The aim was to identify the biaxial strain in the (110) plane at which TaAl3 (I4/mmm) has a volume per atom of 14.694 Å³, within 0.050 Å³. To this end, PBEsol calculations were carried out with VASP. The search is limited to the values -3.6, -2.4, -1.2 and 0 %, at which calculations can be performed.

The search was started at 0 %, where 15.597 Å³ was found. The value obtained so far was too high. Since stretching a crystal usually gives it more volume, the search moved to -2.4 %, which gave 14.978 Å³. A straight line through the last two runs reaches the target at about -3.5 %. The nearest available setting, -3.6 %, gave 14.681 Å³. The target of 14.694 Å³ is thus met within the tolerance, and the search was concluded after three runs.